We screen 13 crystals of space group I4/mmm for a maximum zone-centre phonon frequency without LO shift of 545.03 cm⁻¹, within 20.00 cm⁻¹, calculating one candidate after another with SevenNet-l3i5 in SevenNet.

Earlier calculations provide the volumes per atom below for the candidates.

| candidate | volume per atom (Å³) |
|---|---|
| La4Pd3O10 | 13.97 |
| Na4ZnTe2Cl2 | 27.70 |
| CeAl4 | 20.35 |
| LiLaTi4Pb2O12 | 12.16 |
| TaIn2Ni | 18.17 |
| Hf2Cd | 21.92 |
| Ni9Sn2Sb | 12.96 |
| RuPb2O4 | 14.46 |
| HfTi2C3 | 11.12 |
| TiTa2V2C5 | 10.30 |
| Sr4P2O | 26.78 |
| SrLi2Ta2O7 | 12.27 |
| BaCaAs | 33.41 |

Earlier results for crystals of space group I4/mmm show that those with a larger volume per atom mostly have a lower maximum zone-centre phonon frequency without LO shift, which guides the choice. The maximum zone-centre phonon frequency without LO shift of LiLaTi4Pb2O12, the first candidate, comes out as 816.72 cm⁻¹. Since the value exceeds the target, Hf2Cd follows, with a larger volume per atom (21.92 Å³) and a result of 135.49 cm⁻¹. The last two results, joined by a straight line, point to a volume per atom of about 16.05 Å³. The nearest candidate left is RuPb2O4 (14.46 Å³), which gives 556.96 cm⁻¹. With the target of 545.03 cm⁻¹ met within tolerance, this crystal ends the search. In total, three runs were made.